We calculate the density of 8 crystals that contain calcium one by one with SevenNet-0 in SevenNet 0.13.0 until one reaches 6.5 g/cm³ within 0.1 g/cm³.

The table below lists the known mean atomic mass of every candidate.

| candidate | structure | mean atomic mass (u) |
|---|---|---|
| CaNi5 | P6/mmm | 55.59 |
| Ca2ZnCdO4 | P4/mmm | 40.24 |
| CaLaTi2O6 | Fm-3m | 37.07 |
| Ca2H3NO6 | P-62m | 16.10 |
| CaTa4Sn3O14 | R-3m | 61.09 |
| CaCu2O3 | Pmmn | 35.86 |
| CaGaAsO | P6_3mc | 50.18 |
| Sr2CaMgF8 | I4/mmm | 32.63 |

Among crystals that contain calcium, a higher mean atomic mass mostly goes with a higher density, according to earlier results. The search uses this to pick the next candidate.

The search starts at CaTa4Sn3O14, whose density is 7.3 g/cm³. We continue with CaNi5, whose mean atomic mass is lower at 55.59 u, because the last result is too high. This yields 6.8 g/cm³. A straight line through the last two results puts the target at a mean atomic mass of about 52.29 u. Of the remaining candidates, CaGaAsO comes closest, with 50.18 u, and gives 4.2 g/cm³. None of the untried candidates has a mean atomic mass between 50.18 u and 55.59 u, the range in which the results so far and the search rule place the wanted crystal. The search therefore ends after three runs without finding it. The closest value belongs to CaNi5, at 6.8 g/cm³.